# Selection of a crystal with a chosen elastic constant C33 from crystals of space group R3m

The goal is a crystal with an elastic constant C33 of 149 GPa, within 10 GPa, from among 13 crystals of space group R3m. Each candidate is computed separately using PET-OMat-S in UPET 0.3.1. The table lists the mean nearest-neighbour distance of each candidate, taken from earlier calculations.

```
candidate,mean nearest-neighbour distance (Å)
TiNbSiC,2.2940
Y4CdAs4S,2.7184
Ga7P5N2,2.2111
Al4GaN5,1.9086
GaAlSb2,2.6930
AlBSb2,2.4089
Si6SnPb,2.4636
Al2Ga3SbAs4,2.5026
Fe2CoNi2Pt3,2.5530
Co7W3Mo3,2.4857
MgMnTe2,2.7601
Zn2AuPtGe2,2.5928
Al5SbAs3P,2.4719
```

For crystals of space group R3m, earlier results indicate that the elastic constant C33 is mostly lower where the mean nearest-neighbour distance is larger. This serves as a guide.

1. For the first candidate, Y4CdAs4S, the calculated elastic constant C33 is 67 GPa.
2. A value below the target calls for a smaller mean nearest-neighbour distance. The choice is Zn2AuPtGe2, whose mean nearest-neighbour distance is 2.5928 Å, and its result is 114 GPa.
3. By a linear estimate from the last two results, the target corresponds to a mean nearest-neighbour distance near 2.4993 Å. Al2Ga3SbAs4, with 2.5026 Å, is the closest remaining candidate and gives 122 GPa.
4. A straight line through the two most recent points reaches the target at a mean nearest-neighbour distance of roughly 2.1982 Å. The nearest candidate left is Ga7P5N2, at 2.2111 Å, and its result is 197 GPa.
5. A straight line through the last two results puts the target at a mean nearest-neighbour distance of about 2.3977 Å. Of the remaining candidates, AlBSb2 is nearest, with 2.4089 Å. It gives 150 GPa.

This crystal is the one sought, and the search ends.